**Selecting from crystals that contain oxygen by density**

Among 11 crystals that contain oxygen, we look for a density of 5.80 g/cm³, within 0.10 g/cm³. The density of each candidate is calculated in turn, with PET-MAD-S 1.6 in UPET 0.3.1.

To guide the search we use the mean atomic mass, already known for each candidate and listed below.

<table>
<tr><th>candidate</th><th>structure</th><th>mean atomic mass (u)</th></tr>
<tr><td>V2CdO6</td><td>C2/m</td><td>34</td></tr>
<tr><td>SiGe2SnO8</td><td>Cmm2</td><td>35</td></tr>
<tr><td>Li2O</td><td>rutile</td><td>10</td></tr>
<tr><td>Ba2NbInO6</td><td>P4/mmm</td><td>58</td></tr>
<tr><td>SrTaNO2</td><td>Pmc2_1</td><td>63</td></tr>
<tr><td>SrW2O6</td><td>C2/m</td><td>61</td></tr>
<tr><td>BaSrTiSnO6</td><td>Pmmm</td><td>49</td></tr>
<tr><td>VSbO5</td><td>Amm2</td><td>36</td></tr>
<tr><td>MgGa2O4</td><td>spinel</td><td>33</td></tr>
<tr><td>AlInO3</td><td>P6_3/mmc</td><td>38</td></tr>
<tr><td>ZrTiO4</td><td>P2_1/m</td><td>34</td></tr>
</table>

Among crystals that contain oxygen, a higher mean atomic mass has mostly gone with a higher density in earlier results. This tells us where to look first.

1. We begin with BaSrTiSnO6, which gives 6.20 g/cm³.
2. Since we are above the target, we move to a lower mean atomic mass. The candidate is AlInO3 (38 u), and it gives 5.80 g/cm³.

That is within the tolerance, so this crystal is the one we wanted.